## Which of the crystals of space group P6_3/mmc that contain silver has the wanted density

Which of 11 crystals of space group P6_3/mmc that contain silver has a density of 6.2 g/cm³, within 0.2 g/cm³? We calculate the density for one candidate at a time, using r2SCAN in the unnamed code. We already know the mean atomic mass for all candidates. The table shows these values.

```
candidate  mean atomic mass (u)
Al3Ag                        47
MgAg3                        87
Ag2SiPb                     113
HfAg3                       126
Ti3Ag                        63
Ag                          108
CaAgAs                       74
Mg2Ag                        52
YAgO2                        57
BaAgAs                      107
AgSiPb                      114
```

The choice was guided by earlier results for crystals of space group P6_3/mmc that contain silver. In that group, those with a higher mean atomic mass mostly have a higher density.

We start with HfAg3. The result is 11.3 g/cm³. Since the result is too high, we look for a lower mean atomic mass. Ti3Ag has 63 u. Its result is 6.1 g/cm³. This result is within the tolerance, so the search is over. This is the crystal we wanted.